A step-by-step screen of bromine-doped crystals for a wanted substitution energy

Our question is which of 14 bromine-doped crystals has a substitution energy of -0.58 eV, allowing a tolerance of 0.10 eV. We calculate the substitution energy with SevenNet-l3i5 in SevenNet, one candidate after another. The table below lists the distance to the site's neighbours of all candidates, taken from calculations done earlier.

| candidate | crystal structure | defect | mean distance to neighbours (Å) |
|---|---|---|---|
| CdS2 | Pa-3 | Br-doped, cell of 24 atoms | 2.78 |
| LiTaO3 | Cmcm | Br-doped, cell of 30 atoms | 2.72 |
| Na3Ag2Cl5 | R-3m | Br-doped, cell of 30 atoms | 2.94 |
| Mg4TeSe3 | R3m | Br-doped, −3% biaxial strain in the (0001) plane, cell of 32 atoms | 2.75 |
| PbTe | rock salt | Br-doped, cell of 32 atoms | 3.35 |
| Cu2HgSiTe4 | I-42m | Br-doped, cell of 32 atoms | 3.02 |
| CdO | rock salt | Br-doped, cell of 32 atoms | 2.65 |
| CuBS2 | I-42d | Br-doped, cell of 32 atoms | 2.28 |
| Cd6Te2Se3S | P3m1 | Br-doped, cell of 36 atoms | 2.92 |
| InAuTe2 | R3m | Br-doped, cell of 28 atoms | 3.27 |
| CaTe | rock salt | Br-doped, cell of 32 atoms | 3.27 |
| Ag2HgGeTe3S | Cm | Br-doped, cell of 32 atoms | 2.98 |
| Ba2AgIO6 | Fm-3m | Br-doped, cell of 40 atoms | 1.89 |
| NiPS | P2_13 | Br-doped, cell of 24 atoms | 2.39 |

Earlier work on bromine-doped crystals shows a trend that helps here, since a larger distance to the site's neighbours tends to come with a lower substitution energy. Following this trend, we can pick the next candidate more sensibly. For Br-doped InAuTe2, the first candidate, the result is -0.09 eV. This is too high, so we next try a crystal with a larger distance to the site's neighbours: Br-doped PbTe, whose distance to the site's neighbours is 3.35 Å. It gives -0.66 eV. So this is the crystal we were looking for, with a result close enough to -0.58 eV. The search took two runs.